Among 11 crystals that contain cadmium, one is sought whose elastic constant C13 is 59.44 GPa, within 1.00 GPa. Each candidate is calculated in turn, using Stillinger-Weber in LAMMPS 22 Jul 2025.

The table below lists the mean nearest-neighbour distance of each candidate. These values come from earlier calculations.

```
candidate    structure  mean nearest-neighbour distance (Å)
Zn3Cd2Te2S3        R3m                                2.464
Zn5CdTe3S3        P3m1                                2.464
Zn2CdS3         P6_3mc                                2.364
Cd3SeS2          I-4m2                                2.548
Zn5Cd2SeS6         R3m                                2.376
Cd3TeSeS          P3m1                                2.604
Cd4HgSe2S3         R3m                                2.547
ZnCd4Te4Se         R3m                                2.696
Cd2Hg3Se2S3        R3m                                2.556
CdHgS2            P3m1                                2.529
Cd6Se5S           P3m1                                2.593
```

For crystals that contain cadmium, a larger mean nearest-neighbour distance mostly goes with a lower elastic constant C13. The search uses this as a guide.

The search begins with ZnCd4Te4Se, which gives 29.29 GPa. This is too low. So the next candidate should have a smaller mean nearest-neighbour distance. It is Zn5CdTe3S3, with a mean nearest-neighbour distance of 2.464 Å. It gives 58.75 GPa. This crystal is the one sought. The search took two runs.